The question is which pressure brings the band gap of TiAl2PbO6 (I-42m) to 1.55 eV, within 0.03 eV. Calculations with GLLB-SC in GPAW 26.7.0 answer it. The structures were relaxed beforehand with PBE. The available settings are 0, 5, 10, 15 and 20 GPa. No others can be run.

Starting at 0 GPa yields 1.88 eV. The first setting lay at the edge of the range. The resulting value was too high. The search could only continue in one direction. It continued with 5 GPa. The value there is 1.68 eV. Fitting a straight line to the last two points puts the target at about 8.2 GPa. The run at 10 GPa, the nearest option, gives 1.53 eV. This is within the tolerance. The search ends.